## A target bulk modulus among crystals that contain nickel

The task: find one of 11 crystals that contain nickel whose bulk modulus is 159.1 GPa, within 5.0 GPa. We calculate candidates one by one with PET-OMat-S in UPET 0.3.1. For each candidate, earlier calculations provide the volume per atom. We list these values below.

```
candidate	structure	volume per atom (Å³)
Co3Ni2Pt	I4_1/amd	11.7
Ni5S8	C2/m	15.3
Co2NiPdGe4	Pm	14.2
Zn2Ni2SbAs	P4mm	15.3
Zr2Ni4PdIrSi8	Pm	14.3
Fe3Ni5	Amm2	10.5
GaNi2Cu2Ag3	Pmmm	14.1
Al2GaInNi4	Pmmm	13.0
LaNiAg	P-62m	21.1
VCoNiSi3	R3m	13.2
TaCo2Ni	Pmm2	12.5
```

For crystals that contain nickel, earlier results link the two properties: when the volume per atom is larger, the bulk modulus is mostly lower. We choose candidates with this in mind.

We start with TaCo2Ni. The result is 187.8 GPa. Above the target. Next comes Co2NiPdGe4, with a larger volume per atom of 14.2 Å³. It gives 138.7 GPa. The linear estimate gives a volume per atom of about 13.5 Å³. Of the crystals left, VCoNiSi3 lies nearest, at 13.2 Å³. We get 160.3 GPa. This crystal fits the target of 159.1 GPa. We end the search here.